## Progress report: share of Mg replaced by Zn and the density of NaMgAs (P4/nmm)

This part concerns NaMgAs (P4/nmm). Using PBEsol calculations in VASP, I search for the share of Mg replaced by Zn at which its density is 2.930 g/cm³, give or take 0.080 g/cm³. For this question I am limited to the settings 0, 25, 50, 75 and 100 %, and I cannot place runs between them.

My first calculation was at 100 %. The result is 4.529 g/cm³. Since the first value, taken at one end of the available settings, was too high, the remaining candidates all lie on a single side. Next comes 50 %, and it gives 3.737 g/cm³. The result is still short of the target, so I went further, to 0 %. The result there is 2.974 g/cm³. With that, the target of 2.930 g/cm³ is met within the tolerance, after three runs in total.